Calculations with PBEsol, run in VASP, were used to find the biaxial strain in the (001) plane that brings the in-plane stress of NiPdSi2 (P2_1/m) to 2.2 GPa, allowing a deviation of 0.5 GPa. For this question the available runs cover -1.5, -0.75, +0.75 and +1.5 % only.

The first run, at −0.75 %, gives −2.5 GPa.

The value so far is too low, and since more stretching needs more tensile stress, the next setting to try is +1.5 %, which gives 4.7 GPa.

A linear estimate from the last two results puts the target near +0.72 %, so the next run is at +0.75 %, the closest setting available, and gives 2.4 GPa.

With this the result falls inside the tolerance, so no further runs are needed.